# Cu3TeS3Cl (R3m): setting the density by share of Cu replaced by Ag

The question is which share of Cu replaced by Ag brings the density of Cu3TeS3Cl (R3m) to 4.667 g/cm³, within 0.008 g/cm³. Calculations with PBE in GPAW answer it. The set of possible settings is limited to 0, 33.3, 66.7 and 100 %.

Run one is at 33.3 %. It gives 4.628 g/cm³.

The result lies below the target. With one point, the trend is unknown. The next run, at 0 %, gives 4.509 g/cm³.

Wrong direction. The next setting, 66.7 %, lies on the other side. It yields 4.671 g/cm³.

This matches the target within the tolerance. The search ends here.

Exactly 4.667 g/cm³ corresponds to about 63.6 %, by interpolation between runs.